This search looks for a crystal with a formation energy of -0.7185 eV/atom, within 0.0900 eV/atom, among 11 crystals of 5 elements. Each candidate in turn gets a PBE calculation in VASP. The table below collects the mean nearest-neighbour distance of the candidates from earlier calculations.

| candidate | mean nearest-neighbour distance (Å) |
|---|---|
| SrCaLi8B4O12 (P2/m) | 1.6527 |
| CeYZn2Cu2P4 (Pm) | 2.4861 |
| NaLi2HfCuSe4 (P-42m) | 2.5899 |
| LaTiRuSnO6 (F-43m) | 2.1264 |
| BaZrAl4Si2Ge2 (P2/m) | 2.6010 |
| BaSrTiNbO6 (Pmmm) | 2.1872 |
| KNa3Ta2Nb2O12 (P-4m2) | 2.1364 |
| Na2LiC3N3O3 (Cm) | 1.4903 |
| Mg2Zn3CdSe5S (P3m1) | 2.5163 |
| NaLiMgC2O6 (R3) | 1.5177 |
| ZrHfTi2Si4Ge4 (C2) | 2.6472 |

The choice follows a trend in earlier results for crystals of 5 elements: where the mean nearest-neighbour distance is larger, the formation energy is mostly higher as well.

1. First, we calculate BaZrAl4Si2Ge2 and obtain -0.2040 eV/atom.
2. Too high, so we turn to CeYZn2Cu2P4, whose mean nearest-neighbour distance of 2.4861 Å is smaller. It gives -0.7677 eV/atom.

This crystal matches the target of -0.7185 eV/atom, so no further candidate is needed.